Which of 11 crystals of space group R3 comes to a mean nearest-neighbour distance of 1.9906 Å, within 0.0200 Å? Calculations with SevenNet-0 in SevenNet 0.13.0, made one candidate at a time, answer this. The following table gives the known mean atomic mass for every candidate.

```
candidate   mean atomic mass (u)
KNaSb2O6                      40
HfCd2SnO6                     62
Ti2GaCuO6                     32
ZnCdGeSnO6                    47
Ga5InSb6                      99
LaFe2BiO6                     56
MgZnGeSnO6                    38
KLiNb2O6                      33
Ga5InP6                       54
Ga5InAs6                      76
ZrFe2PbO6                     51
```

For crystals of space group R3, earlier results indicate that the mean nearest-neighbour distance is mostly larger where the mean atomic mass is higher. I chose the candidates accordingly.

1. I began with HfCd2SnO6, which gave 2.1085 Å.
2. As the result was above the target, the next candidate needed a lower mean atomic mass. Ga5InP6, with 54 u, gave 2.3969 Å.
3. The result for Ga5InP6 moved away from the target, against the rule of thumb, so the mean atomic mass is not all that counts. To bring the value down, I chose Ti2GaCuO6, whose mean atomic mass is lower at 32 u. Its result was 1.9219 Å.
4. From the last two results, a linear estimate pointed to a mean atomic mass of about 35 u. Among the remaining candidates, KLiNb2O6 was closest, with 33 u, and its result was 2.0017 Å.

With this result inside the tolerance, this crystal is the one sought, found after four runs.